We look for the strain along [11-20] under uniaxial stress that brings the volume per atom of AlPO4 (P3_221) to 13.052 Å³ (tolerance 0.020 Å³), using PBEsol in VASP. Runs are possible only at -4.5, -3, -1.5 and 0 %.

Starting at 0 %, the calculation returns 13.200 Å³. The current result is too high. It is known that stretching a crystal usually gives it more volume. This points to -3 %, which gives 12.906 Å³. The linear estimate from the last two runs is about -1.5 %. We run at -1.5 %, the closest available setting, and get 13.054 Å³. This meets the target of 13.052 Å³ within the tolerance, and the search stops.